We calculate the lattice parameter b of HfTiPb2O6 (Amm2) with MACE-MPA-0+D3(BJ) in MACE 0.3.16 at several values of the pressure until it equals 7.993 Å within 0.008 Å. Runs can be made at 0, 1.5, 3 and 6 GPa only.

At 0 GPa: 8.060 Å. Because pressure usually shortens the lattice parameters, a value that is too high calls for 1.5 GPa. Result: 8.041 Å. A linear estimate puts the target at about 5.3 GPa, so 6 GPa is next and gives 7.978 Å. Bracketed by 1.5 GPa and 6 GPa, the target is sought at 3 GPa, which gives 8.020 Å. Result: no setting found. 7.993 Å falls between the values for 3 GPa and 6 GPa. Closest: 6 GPa (7.978 Å). Straight-line estimate: about 4.9 GPa.